For ZnCd3Te3S (Amm2), we look for the share of Te replaced by Se that brings the longitudinal speed of sound to 3.485 km/s, within 0.020 km/s. The runs are done with PBEsol in VASP. Runs can only be done at 0, 33.3, 66.7 and 100 %. Nothing in between is available.

Starting at 66.7 %, the calculation returns 3.632 km/s. With the value too high and no trend from one run, the next calculation at 0 % gives 3.393 km/s. A straight line through the last two runs reaches the target at about 26 %. The nearest available setting is 33.3 %, which gives 3.497 km/s. That is close enough to the target of 3.485 km/s, so the search stops here after three runs.